Which of 14 crystals of space group Im-3m has a Young's modulus of 212.89 GPa, to within 10.00 GPa? I answer it with PET-OMAD-S in UPET 0.3.1, one candidate after another.

We already have the mean nearest-neighbour distance for every candidate from earlier calculations. They are:

```
candidate	mean nearest-neighbour distance (Å)
Cs4IBr3	3.737
AlRu4Si3	2.526
Mg4TlAg3	2.906
AgTe3	3.014
SrCa4La3	3.701
Al4RuOs3	2.588
Al4Rh3Ir	2.576
TeSe3	2.879
Mg4Tl3Ag	3.056
Sc4Ag3Rh	2.880
Al4CoOs3	2.564
TiRu4Si3	2.541
AlGa3Ir4	2.608
Sr3CaPb12	3.450
```

I let earlier results for crystals of space group Im-3m guide the choice. In those, the Young's modulus is mostly lower where the mean nearest-neighbour distance is larger. First comes Al4CoOs3. Its Young's modulus is 288.72 GPa. That is too high, so I take a crystal with a larger mean nearest-neighbour distance next: Sc4Ag3Rh, whose mean nearest-neighbour distance is 2.880 Å. It gives 100.70 GPa. A straight line through the last two results puts the target at a mean nearest-neighbour distance of about 2.691 Å. Of the crystals left, AlGa3Ir4 comes nearest (2.608 Å), and it gives 213.78 GPa. This meets the target 212.89 GPa within the tolerance, and the search ends with this crystal.